The mean nearest-neighbour distance of crystals that contain magnesium and the choice of a candidate

Calculations with vdW-DF-cx in SIESTA, made for one candidate at a time, are to find which of 12 crystals that contain magnesium has a mean nearest-neighbour distance of 2.70 Å, within 0.03 Å.

The candidates and their known mean atomic masses are as follows.

| candidate | mean atomic mass (u) |
|---|---|
| MgSiN2 (I-42d) | 20.10 |
| MgCN2 (R-3m) | 16.08 |
| Mg6Se5S (P3m1) | 47.73 |
| Ca3MgF8 (Pm-3m) | 24.71 |
| MgZn3Te4 (P3m1) | 91.36 |
| Mg3Sb2As2P2 (Cmm2) | 58.69 |
| MgSnO2 (P2_1/m) | 43.75 |
| Mg7Al (P-6m2) | 24.64 |
| MgHgS2 (R3m) | 72.25 |
| MgCdSe2 (R3m) | 73.66 |
| Mg2SeS (R3m) | 39.91 |
| Mg3Zn2CdO6 (Pm) | 34.34 |

Earlier results for crystals that contain magnesium show that those with a higher mean atomic mass mostly have a larger mean nearest-neighbour distance. This relation guides the choice among the candidates.

The first candidate is MgSiN2, whose mean nearest-neighbour distance comes out as 1.86 Å. To raise the value, a crystal with a higher mean atomic mass is needed. Mg3Sb2As2P2, with 58.69 u, gives 2.67 Å. With this result the search is complete after two runs, and this crystal is the one sought.